At what biaxial strain in the (110) plane does the strain normal to the plane of TaCo3 (Cu3Au type) reach −0.5 %, to within 0.1 %? We answer this with calculations using PBEsol in GPAW. The setting cannot be varied freely here, because results can be obtained at -1.5, -0.75, +0.75 and +1.5 % and at no other values.

A first calculation at −1.5 % yields 1.0 %.
At this stage the value is too high. It is known that a crystal that is stretched in a plane usually gets thinner across it, and so the setting +0.75 % should bring the value closer to the target. The run gives −0.5 %.
This is within the tolerance of the target, so the search ends here.